### Adjustment of biaxial strain in the (001) plane to reach a chosen in-plane stress for B3Sb2As (Imm2)

For B3Sb2As (Imm2), the biaxial strain in the (001) plane is sought at which the in-plane stress comes to -3.8 GPa, with a tolerance of 0.4 GPa. Each run uses PBEsol as implemented in VASP. The available runs are restricted to the settings -1.5, -0.75, +0.75 and +1.5 %.

A first calculation at +1.5 % gives 3.4 GPa. As the current value is too high and more stretching needs more tensile stress, the search moves to -0.75 %. The result there is -1.8 GPa. The last two results, joined by a straight line, reach the target at roughly -1.62 %. At -1.5 %, the nearest available setting, the result is -3.8 GPa. This lies within the tolerance, and the search is complete after three runs.